This brief searches 12 crystals of two elements for a density of 6.6 g/cm³ within 0.4 g/cm³. Candidates are calculated one by one with PBEsol in GPAW 26.7.0.

The table gives the known mean atomic mass for every candidate.

| candidate | mean atomic mass (u) |
|---|---|
| Al5Co3 (Im-3m) | 39.0 |
| MoAs (NiAs type) | 85.4 |
| Ti3Au (Cu3Au type) | 85.1 |
| CdHg3 (I4/mmm) | 178.5 |
| Ni3Pt (P4/mmm) | 92.8 |
| BeSe (NiAs type) | 44.0 |
| CuS2 (Pa-3) | 42.6 |
| Co3Pt (Cu3Au type) | 93.0 |
| BaSi2 (P6/mmm) | 64.5 |
| NbCu (WC type) | 78.2 |
| ZrO (rock salt) | 53.6 |
| Si3C (P-3m1) | 24.1 |

In crystals of two elements, as earlier results show, a higher density mostly accompanies a higher mean atomic mass. The search uses this as a guide.

First comes ZrO. Its density is 7.7 g/cm³. As the value is above the target, CuS2 is chosen next for its lower mean atomic mass of 42.6 u. It yields 4.5 g/cm³. The straight line through the two latest results meets the target at a mean atomic mass near 49.8 u. The next candidate, BeSe (44.0 u), returns 5.0 g/cm³. Search closed without a match. On the results so far and the rule guiding the search, the wanted crystal should have a mean atomic mass between 44.0 u and 53.6 u, but none of the untried candidates falls within that range. The nearest result was that of ZrO, at 7.7 g/cm³.